We seek the strain along [100] under uniaxial stress at which the density of TaNbO4 (P2_1/c) equals 7.667 g/cm³ to within 0.004 g/cm³. The calculations use SevenNet-0 as implemented in SevenNet. Runs are limited to -3, -1.5, 0, +1.5 and +3 %, and no intermediate settings are available.

We begin at +1.5 %, which gives 7.677 g/cm³. Physically, stretching a crystal usually lowers its density. As the value so far is too high, the next run was made with +3 %, which yields 7.666 g/cm³. This lies within the tolerance, and the search is complete after two runs in total.